A numerical search through crystals of space group R-3m for a wanted longitudinal speed of sound

I want to find, among 13 crystals of space group R-3m, one with a longitudinal speed of sound of 2.7 km/s, within 0.3 km/s. I compute the candidates one after another with PBEsol in VASP 6.6.1. From earlier calculations I already have the volume per atom for every candidate:

```json
[
  {"candidate": "Hf2TiB6", "volume per atom (Å³)": 9.33},
  {"candidate": "AgHF2", "volume per atom (Å³)": 13.82},
  {"candidate": "Nb2VB6", "volume per atom (Å³)": 8.69},
  {"candidate": "NaInF4", "volume per atom (Å³)": 12.80},
  {"candidate": "KScO2", "volume per atom (Å³)": 13.50},
  {"candidate": "Bi4S3", "volume per atom (Å³)": 27.36},
  {"candidate": "CaZn3O4", "volume per atom (Å³)": 10.60},
  {"candidate": "TaW2B6", "volume per atom (Å³)": 8.85},
  {"candidate": "K4PdPt", "volume per atom (Å³)": 36.22},
  {"candidate": "BaSiF6", "volume per atom (Å³)": 12.91},
  {"candidate": "NaSbO2", "volume per atom (Å³)": 14.17},
  {"candidate": "PbCN2", "volume per atom (Å³)": 16.98},
  {"candidate": "Si5PbN8", "volume per atom (Å³)": 9.41}
]
```

For crystals of space group R-3m, earlier results show the volume per atom and the longitudinal speed of sound mostly moving in opposite directions: a larger volume per atom, a lower longitudinal speed of sound. I choose the candidates with this in mind.

Run 1: NaSbO2, with a longitudinal speed of sound of 5.1 km/s. With the result above the target, I go to a larger volume per atom and calculate Bi4S3 (27.36 Å³). It gives 2.9 km/s. The result is close enough to 2.7 km/s, so this crystal is my answer.